The target is a minimum direct gap of 2.236 eV, within 0.200 eV, and the candidates are 8 crystals of three elements. Calculations with r2SCAN in the unnamed code are run for one of them at a time. From earlier calculations we already know the volume per atom of every candidate. They are collected here.

| candidate | structure | volume per atom (Å³) |
|---|---|---|
| ZrHf2O6 | P-3m1 | 10.85 |
| MgZrF6 | R-3 | 15.84 |
| TiGeO3 | cubic perovskite | 11.45 |
| ScAlO3 | P6_3/mmc | 10.35 |
| Zn5CdS6 | P3m1 | 20.48 |
| CoAgO2 | P6_3/mmc | 10.87 |
| Ga3In2P5 | R3m | 22.42 |
| Be4Se3S5 | P1 | 19.17 |

Earlier results for crystals of three elements show that those with a larger volume per atom mostly have a smaller minimum direct gap, and this guides the choice. Our first choice is MgZrF6. The result is 7.602 eV. The result exceeds the target. Next comes Ga3In2P5, with a larger volume per atom of 22.42 Å³, and it gives 1.208 eV. A straight line through the last two results puts the target at a volume per atom of about 21.36 Å³. Of the remaining candidates, Zn5CdS6 comes nearest (20.48 Å³), and it gives 2.178 eV. This is the crystal we were looking for, and the search ends here.